Among 12 crystals of space group Cm, a crystal with a mean nearest-neighbour distance of 2.5161 Å (tolerance 0.0400 Å) is sought. Candidates are calculated one after the other with MACE-MPA-0 using MACE.

The candidates are listed below together with their known mean atomic mass.

\begin{tabular}{lr}
\hline
candidate & mean atomic mass (u) \\
\hline
YAl3Ga2N6 & 32.8 \\
In4Sb2AsP & 101.1 \\
ScAl3O6 & 22.2 \\
Ge2B12C & 19.1 \\
FeCo3Ni6Ru2 & 65.6 \\
Ga2InBN4 & 40.1 \\
WMo2Si5Ge & 65.4 \\
Zn5CuO6 & 40.5 \\
ZrTiN2O & 36.6 \\
ZrHfSiGeO8 & 41.5 \\
AlGa & 48.4 \\
MgZn3O4 & 35.6 \\
\hline
\end{tabular}

The choice is guided by earlier results for crystals of space group Cm, in which the mean nearest-neighbour distance is mostly larger where the mean atomic mass is higher. The search is begun with ZrHfSiGeO8, for which 1.8802 Å is obtained. Too low a value calls for a higher mean atomic mass, and FeCo3Ni6Ru2, with 65.6 u, is calculated next, yielding 2.5041 Å. This is the crystal that was sought, and the search ends after two runs.